Question: which biaxial strain in its plane gives NbMoTe2Se2 (single layer) a mean nearest-neighbour distance of 2.6390 Å, to within 0.0005 Å? Runs with MACE at the MACE-MPA-0 level settle it. The calculations are limited to -3, -1.5, 0, +1.5 and +3 %.

Starting at +1.5 %, we obtain 2.6442 Å. -1.5 % is run next, because the value is too high and stretching a crystal usually moves its atoms apart. It gives 2.6393 Å. That is within tolerance, so no further run is needed. The search took two runs.